Using PBE in Quantum ESPRESSO, we search for the strain along [001] under uniaxial stress at which the minimum direct gap of C (diamond) comes to 5.391 eV, allowing a deviation of 0.030 eV. Our calculations admit no settings other than -3, -2, -1 and 0 %.

A first calculation at −2 % returns 5.221 eV. We are below the target but cannot yet tell which way to move, so we calculate at −3 % as well. This gives 5.037 eV. A straight line through the two latest runs meets the target near −1.1 %. The closest setting on offer is −1 %. It returns 5.403 eV. Here the result reaches the target of 5.391 eV within the tolerance, and the search ends.